This section looks among 11 point defects in crystals that contain magnesium for one whose substitution energy lies within 0.200 eV of 2.764 eV. Each candidate was calculated in turn with MACE-MPA-0 in MACE. The distance to the site's neighbours of each candidate is known from earlier calculations and is listed in the following table.

| candidate | crystal structure | defect | mean distance to neighbours (Å) |
|---|---|---|---|
| MgSe | wurtzite | Na-doped, cell of 36 atoms | 2.788 |
| Li4Mg3Cd | R-3m | In-doped, cell of 32 atoms | 2.911 |
| MgAl2InSi2 | Pmn2_1 | Ge-doped, cell of 24 atoms | 2.859 |
| Mg2InAgTe4 | I-42m | Sc-doped, cell of 40 atoms | 2.805 |
| MgZn2S3 | P3m1 | Te-doped, cell of 48 atoms | 2.640 |
| MgHfSi2O7 | C2 | B-doped, cell of 33 atoms | 1.494 |
| Li2Mg | Cmcm | Pb-doped, cell of 36 atoms | 3.159 |
| K2MgZnF6 | Fm-3m | Cs-doped, cell of 30 atoms | 2.969 |
| Mg2SiSnN4 | I-4 | Zn-doped, cell of 32 atoms | 2.084 |
| MgScGaO4 | R3m | Ag-doped, cell of 28 atoms | 2.224 |
| MgSnAs2 | I-42d | Ga-doped, cell of 32 atoms | 2.498 |

Among point defects in crystals that contain magnesium, a larger distance to the site's neighbours has mostly gone with a lower substitution energy in earlier results. This guided the choice of candidates.

I began with Cs-doped K2MgZnF6, which gave 0.596 eV. This is too low, so I turned to a crystal with a smaller distance to the site's neighbours: Ga-doped MgSnAs2, whose distance to the site's neighbours is 2.498 Å. It gave -0.412 eV. Ga-doped MgSnAs2 did not follow the expected trend, and its result lies further from the target. Factors other than the distance to the site's neighbours evidently play a part. With the result too low, a smaller distance to the site's neighbours was called for, and B-doped MgHfSi2O7 (1.494 Å) came next, giving 2.799 eV. Its value matches the target of 2.764 eV within the tolerance, so this is the crystal I was looking for.